Aim: find which of 10 crystals of space group R-3 reaches a band gap of 4.24 eV, give or take 0.20 eV. Method optB88-vdW, program SIESTA, one crystal at a time. The structures were relaxed beforehand with PBEsol, not with the method used here.

The mean atomic mass is already known for every candidate:

| candidate | mean atomic mass (u) |
|---|---|
| TaV6N7 | 42 |
| TaW6N7 | 99 |
| LiNbO3 | 30 |
| TaNb6N7 | 60 |
| TaRu6N7 | 63 |
| AlGaO3 | 29 |
| MgTiO3 | 24 |
| MgSnO3 | 38 |
| MgSiO3 | 20 |
| Li2TaNbO6 | 38 |

My choice follows earlier results for crystals of space group R-3, in which a higher mean atomic mass mostly came with a smaller band gap.

Run 1 is TaRu6N7, giving 0.00 eV. Too low. I switch to a lower mean atomic mass, choosing MgSiO3 at 20 u: 6.18 eV. Linear estimate: a mean atomic mass of about 33 u. Among the remaining crystals LiNbO3 comes closest at 30 u. It gives 3.91 eV. A straight line through the last two results puts the target at a mean atomic mass of about 29 u. Of the candidates left, AlGaO3 is nearest (29 u), and it gives 4.10 eV. This is the crystal I was looking for, and the search ends after four runs.